The band gap of In4Se3S (single layer) depends on the share of Se replaced by Te. We look for the setting that gives 2.905 eV, within 0.030 eV. Each run uses PBE0@PBE in GPAW. The geometries are those relaxed with r2SCAN, not with the method used for the values. We restrict the search to the settings we can compute, which are 0, 33.3, 66.7 and 100 %.

The first run, at 66.7 %, gives 2.683 eV.

This is below the target. We do not yet know the direction, so a second run at 100 % follows. It yields 2.539 eV.

A straight line through the last two runs reaches the target at about 15 %. The nearest available setting is 0 %. It gives 2.961 eV.

The results at 0 % and 66.7 % bracket the target. The next run, at 33.3 %, lies between them and yields 2.827 eV.

Two neighbouring settings, 0 % and 33.3 %, enclose the target of 2.905 eV. Still, both results miss the tolerance, and no setting lies between them. We take 0 % as the closest, at 2.961 eV. The straight-line estimate for the target is about 14 %.

The table below gives the runs in the sequence they were made.

| share replaced (%) | band gap (eV) |
|---|---|
| 66.7 | 2.683 |
| 100 | 2.539 |
| 0 | 2.961 |
| 33.3 | 2.827 |